# Selecting one of the crystals of space group Pm by its effective electron mass

This memo covers a search through 8 crystals of space group Pm for an effective electron mass of 0.607 mₑ, with a tolerance of 0.020 mₑ. I run LDA calculations in VASP 6.6.1 on one candidate at a time. I did not relax the structures in this step. They had been relaxed with r2SCAN beforehand.

The table below lists the band gap of each candidate from earlier calculations.

| candidate | band gap (eV) |
|---|---|
| Si7SnC8 | 1.5 |
| CsNaGe2Br6 | 2.8 |
| CsRbGe2Br6 | 3.0 |
| YGaIn2N4 | 0.6 |
| CsKGe2Br6 | 2.9 |
| ZnCd2Te3 | 0.5 |
| Ba2SrTi3O9 | 1.9 |
| Si7PbC8 | 0.9 |

I picked the candidate using earlier results for crystals of space group Pm, where the effective electron mass is mostly larger when the band gap is larger. The first candidate is Si7PbC8, with an effective electron mass of 0.273 mₑ. Since the result is below the target, I picked a crystal with a larger band gap: CsNaGe2Br6, at 2.8 eV. It gives 0.561 mₑ. The value lies below the target, which points to a larger band gap. The next candidate is CsRbGe2Br6, with 3.0 eV, and it yields 0.598 mₑ. This is the crystal I was looking for, so the search ends here.